Thickness of a film with (110) faces as a handle on the minimum direct gap of InN (zinc blende)

Let's find, for InN (zinc blende), the thickness of a film with (110) faces at which the minimum direct gap is 0.46 eV, allowing 0.04 eV either way. The calculations are done with PBE in VASP. One thing to keep in mind is that the structures were relaxed beforehand with a different method, r2SCAN. Our options for the calculation are 3.5, 7.1, 10.6 and 14.1 Å. Any answer has to be one of these.

Starting with 14.1 Å, the result is 0.30 eV. Because the first run used an extreme setting and undershot, every remaining candidate lies on the same side. Next up is 10.6 Å, and it comes out at 0.44 eV. So we are within the tolerance of the target and can stop here.